## Crystals that contain tantalum: identification of a crystal with a specified formation energy

A crystal with a formation energy of -0.404 eV/atom (tolerance 0.080 eV/atom) is sought among 12 crystals that contain tantalum. Each candidate is calculated in turn, using PBE in GPAW 26.7.0.

The table below lists the volume per atom for each candidate, as obtained in earlier calculations.

| candidate | structure | volume per atom (Å³) |
|---|---|---|
| TaNb3N4 | P-6m2 | 10.674 |
| TaNbN2 | Amm2 | 10.903 |
| Zr2TaNbN4 | P-6m2 | 11.297 |
| HfTiTaN3 | P3m1 | 10.741 |
| MgTa2O6 | P4_2/mnm | 11.740 |
| TiTaSi2Ge2 | C2 | 15.354 |
| TiTaSi2 | P2_1/m | 15.164 |
| HfTaC2 | Cm | 11.845 |
| TiTa2 | P-3m1 | 17.930 |
| Ta4AlTe8 | F-43m | 27.139 |
| ScTaGe2O6 | Fm-3m | 13.068 |
| TaVB2 | P-6m2 | 13.479 |

Among crystals that contain tantalum, earlier results indicate that a larger volume per atom mostly goes with a higher formation energy. The choice of candidates was guided by this.

TaNb3N4 is calculated first: -1.126 eV/atom.

To raise the value, TiTaSi2 is calculated (volume per atom 15.164 Å³, larger): -0.605 eV/atom.

Linear estimate: volume per atom about 16.896 Å³. The closest remaining candidate is TiTa2, at 17.930 Å³. Result: 0.047 eV/atom.

The target corresponds, by a straight line through the two latest results, to a volume per atom of about 16.017 Å³. TiTaSi2Ge2 is closest at 15.354 Å³. It gives -0.391 eV/atom.

This result meets the target of -0.404 eV/atom, so the crystal sought has been found, after four runs.